Among 13 crystals of space group P-42m, one with an estimated Vickers hardness of 5.76 GPa, within 0.70 GPa, is to be found. Candidates are calculated one at a time with PET-OMat-S in UPET. The candidates and their volume per atom, taken from earlier calculations:

```json
[
  {"candidate": "SiGe5C2", "volume per atom (Å³)": 17.08},
  {"candidate": "Al2GaInSb4", "volume per atom (Å³)": 31.68},
  {"candidate": "AlIn7P8", "volume per atom (Å³)": 25.63},
  {"candidate": "Ga4SbAs2P", "volume per atom (Å³)": 24.55},
  {"candidate": "In4SbAsP2", "volume per atom (Å³)": 29.64},
  {"candidate": "Si14SnC", "volume per atom (Å³)": 19.58},
  {"candidate": "In4Sb2AsP", "volume per atom (Å³)": 32.15},
  {"candidate": "GeSnC6", "volume per atom (Å³)": 9.59},
  {"candidate": "Si5Sn2C", "volume per atom (Å³)": 20.54},
  {"candidate": "AlGa2BN4", "volume per atom (Å³)": 9.83},
  {"candidate": "Al4SbAs2P", "volume per atom (Å³)": 24.40},
  {"candidate": "Al2GaInN4", "volume per atom (Å³)": 12.14},
  {"candidate": "B4SbAs2P", "volume per atom (Å³)": 14.43}
]
```

The choice was guided by earlier results for crystals of space group P-42m: where the volume per atom is larger, the estimated Vickers hardness is mostly lower.

The first candidate is Al2GaInN4, with an estimated Vickers hardness of 14.64 GPa. Too high. Next comes Ga4SbAs2P, whose volume per atom is larger (24.55 Å³). Result: 5.65 GPa. The target of 5.76 GPa is met by this crystal. The search is complete after two runs.